### Ga3As2P (P3m1): the share of Ga replaced by Al for a given density

The task is to find the share of Ga replaced by Al at which Ga3As2P (P3m1) has a density of 4.240 g/cm³, within 0.070 g/cm³. The calculations use PBE in GPAW. Results can be obtained at 0, 33.3, 66.7, 77.8 and 100 % only.

The first run is at 100 % and gives 3.197 g/cm³.

The first run used a setting at one end of the range. Its value was too low. Only settings on one side remain. The next run uses 77.8 %. It gives 3.532 g/cm³.

A linear estimate from the last two runs puts the target at about 31 %. The closest setting on offer is 33.3 %. It gives 4.196 g/cm³.

This matches the target of 4.240 g/cm³ within the tolerance. The search stops here.